Using UPET and PET-OMat-S, we sought the biaxial strain in the (10-10) plane at which the density of Mg2AsI (P3m1) comes to 3.945 g/cm³, with a tolerance of 0.006 g/cm³. The calculations are limited to -2.25, -1.5, -0.75 and 0 %.

Starting at −0.75 %, we obtain 3.854 g/cm³.

So far the result is too low, and stretching a crystal usually lowers its density. The search therefore moves to −2.25 %, with 3.941 g/cm³.

That matches 3.945 g/cm³ within tolerance, so the search stops here, after two runs.